Searching crystals of space group Pm for a chosen density

We have 13 crystals of space group Pm and want one with a density of 10.79 g/cm³, give or take 0.30 g/cm³. Each candidate gets its own revPBE calculation in SIESTA.

We already know the mean atomic mass for all candidates. Here are the values.

```
candidate    mean atomic mass (u)
ZrSi4GeN8                    27.7
Mg2ZnCdSe4                   67.8
Co3NiSi3Ge                   49.0
PdPt3Si4                    100.5
NiPdPt2Si4                   83.5
ZnBeCd2Se4                   76.9
NiPt3Si2Ge2                 105.7
ZrTi3Si2Ge2                  54.5
Ta3VS10                      65.3
PdPt3Si3Ge                  106.1
PdPt2RuSi4                   88.7
Sr2VSbO6                     44.4
Co3PtSi3Ge                   66.1
```

Earlier results for crystals of space group Pm show that those with a higher mean atomic mass mostly have a higher density as well. This trend guides the choice of candidates.

ZrSi4GeN8 goes first, with a density of 3.75 g/cm³. The result falls short. The next candidate, PdPt2RuSi4, has a higher mean atomic mass of 88.7 u and yields 9.74 g/cm³. The last two results, joined by a straight line, suggest a mean atomic mass of about 99.4 u. Among those left, PdPt3Si4 (100.5 u) fits best. Its result is 10.75 g/cm³. This is the crystal the search is after, found after three runs.